## Tuning the volume per atom of CuPd (CsCl type) by biaxial strain in the (001) plane

At what biaxial strain in the (001) plane is the volume per atom of CuPd (CsCl type) equal to 12.806 Å³, within 0.008 Å³? AM05 calculations in SIESTA give the answer. Runs are possible only at the following settings: -2, -1, 0, +1 and +2 %.

Starting at +1 % gives 12.882 Å³. So far the result is too high. Because stretching a crystal usually gives it more volume, the search moves to -1 %, which gives 12.806 Å³. Close enough to the target. Search finished after two runs.